Biaxial strain in the (110) plane required for a target density in Sn (I4/mmm)

The question considered is which biaxial strain in the (110) plane brings the density of Sn (I4/mmm) to 7.56 g/cm³, with a tolerance of 0.01 g/cm³. It is answered by PBEsol calculations in ABINIT 10.8.3. Results exist for the settings -2.4, -1.2, 0, +1.2 and +2.4 % only. Intermediate settings were not computed.

The first run, at +2.4 %, gives 7.34 g/cm³. As stretching a crystal usually lowers its density, and the value obtained so far was too low, the search continued with 0 %. The result was 7.44 g/cm³. A linear estimate from the last two results places the target near -2.9 %. The closest setting, -2.4 %, gives 7.56 g/cm³. The search therefore ends, having required three runs in total.